The question is which of 10 crystals of space group P2_1/m has a density of 7.40 g/cm³. A tolerance of 0.20 g/cm³ is allowed. Each candidate is calculated one at a time with SevenNet-0 in SevenNet.

For every candidate, the mean atomic mass is already known. It is listed below.

```
candidate   mean atomic mass (u)
Pt4Si3Ge                     117
Ni4Si3Ge                      49
Co2SiGe                       55
ZrTiSi2                       49
Pd4Si3Ge                      73
Na2SiSnCO7                    26
In2O3                         56
Cu2AgSn                       88
K2SiSnCO7                     29
CuAg2Sn                       99
```

For crystals of space group P2_1/m, mean atomic masses and densities mostly rise together in earlier results. So a higher mean atomic mass points to a higher density. The choice follows this rule.

The first candidate is Pt4Si3Ge. Its density comes out as 12.28 g/cm³. Too high. The next candidate needs a lower mean atomic mass. We take Pd4Si3Ge, at 73 u. The result is 7.91 g/cm³. The result lies above the target. So we move to a lower mean atomic mass. In2O3, with 56 u, gives 7.32 g/cm³. That is the crystal we wanted. The search took three runs.